At which number of layers does the band gap of BN (P-6m2) reach 4.628 eV, within 0.020 eV? We answer this with calculations using LDA in GPAW 26.7.0. Only a fixed set of settings is available. These are 1, 2, 3 and 5 layers.

We begin with 5 layers. This gives 4.236 eV. The first run used the setting at one end of the range, and its result was too low. Only settings on one side of it are left. The next run uses 2 layers. It gives 4.330 eV. The last step went the right way but not far enough. So we go further, to 1 layer. It gives 4.616 eV. The tolerance is met. The search took three runs in total.

The next table collects the runs described so far. They are listed in the order they were made.

| layers | band gap (eV) |
|---|---|
| 5 | 4.236 |
| 2 | 4.330 |
| 1 | 4.616 |